A series of PBEsol calculations with VASP was used to identify the pressure at which the volume per atom of SrEuTi2O6 (I-42m) comes to 11.318 Å³, within 0.020 Å³. Calculations are available only at the following settings: 0, 2, 4 and 6 GPa.

The first setting, 2 GPa, gives a value of 11.552 Å³. Because pressure lowers the volume per atom, a value that is too high indicates on which side the target lies. The next run was therefore made at 4 GPa and yielded 11.437 Å³. A linear estimate from the last two results places the target near 6.1 GPa. At the closest available setting, 6 GPa, we obtain 11.328 Å³. This lies within the tolerance of the target value, and the search therefore stops here.